There are 12 crystals that contain selenium to choose from. We want one with an effective electron mass of 0.261 mₑ, give or take 0.010 mₑ. We calculate one candidate at a time with PBEsol in FLEUR MaX-R8.1. The crystal structures were relaxed with PBE before these calculations.

The table below lists the band gap of each candidate. These values come from earlier calculations.

| candidate | band gap (eV) |
|---|---|
| NaLuSeS (I4_1md) | 1.9 |
| Zn3SeS2 (P3m1) | 1.3 |
| Zn2TeSe (P3m1) | 0.4 |
| SrSnSe2 (Fd-3m) | 1.4 |
| La2Se2S (P-6m2) | 1.2 |
| MgZnSe2 (P-4m2) | 1.6 |
| MgZnSe2 (Cmmm) | 1.7 |
| PbSe (rock salt) | 0.4 |
| AlGaAg2Se4 (I-4) | 0.5 |
| Li2Se (antifluorite) | 2.8 |
| Cd2PbSe2S (I-4m2) | 1.0 |
| Zn2CdSe3 (P3m1) | 0.6 |

For crystals that contain selenium, earlier results show that the band gap and the effective electron mass mostly rise together. So a larger band gap points to a larger effective electron mass. I chose candidates with this in mind. First we calculate PbSe. It gives 0.121 mₑ. The value is too low, so the next crystal needs a larger band gap. We try Zn2CdSe3 (0.6 eV) and get 0.063 mₑ. For Zn2CdSe3, the result went the wrong way. The rule of thumb does not hold here. The band gap alone does not decide the result. The search goes on. Since the result is too low, we look for a larger band gap. La2Se2S has 1.2 eV. Its result is 0.913 mₑ. Since the result is too high, we look for a smaller band gap. Cd2PbSe2S has 1.0 eV. Its result is 0.259 mₑ. This is within the tolerance of the target. So this is the crystal we were looking for.